Selecting one of the crystals that contain zinc by its minimum optical phonon frequency

Goal: among 9 crystals that contain zinc, find one with a minimum optical phonon frequency of 28 cm⁻¹ within 3 cm⁻¹. The minimum optical phonon frequency is computed with SevenNet-l3i5+D3(BJ) in SevenNet for one candidate after another. Known values of the mean atomic mass for all candidates:

```
candidate  structure  mean atomic mass (u)
HfZn2SnO6         R3                 52.40
Zn2CdHgS4       P3m1                 71.50
ZnI2O6            P3                 46.13
Zn4CdTe5         R3m                101.19
Mg4ZnO5         Immm                 24.26
TiZn2GeO6         R3                 34.73
ZnInTlO4         R3m                 64.08
MgZn3CdO5        R3m                 41.28
ZrZnO3           R3c                 40.92
```

Earlier results for crystals that contain zinc show that those with a higher mean atomic mass mostly have a lower minimum optical phonon frequency. This relation guides the choice among the candidates.

1. For HfZn2SnO6, the first candidate, I get 80 cm⁻¹.
2. The value lies above the target, which points to a higher mean atomic mass. The next candidate is Zn4CdTe5, with 101.19 u, and it yields 23 cm⁻¹.
3. Below the target, so next comes Zn2CdHgS4, whose mean atomic mass is lower at 71.50 u. It gives 29 cm⁻¹.

The result meets the target value 28 cm⁻¹, so this is the crystal I was looking for.